Question: at which strain along [1-100] under uniaxial stress does the band gap of AlGa5In2P8 (P3m1) come to 0.636 eV, within 0.020 eV? I answer it with PBEsol calculations in Quantum ESPRESSO. I have no settings other than 0, +1, +2 and +3 % to work with.

First run, at 0 %: 0.672 eV. I started at one end of the available settings and the value was too high. Every remaining setting lies on one side. With +2 % the value is 0.499 eV.

The target sits between the results at 0 % and +2 %. So I run +1 %. Result: 0.588 eV. Neither 0 % nor +1 % is within the tolerance, although the target falls between their results. Closest: 0 %, giving 0.672 eV. Linear interpolation puts 0.636 eV at about +0.4 %.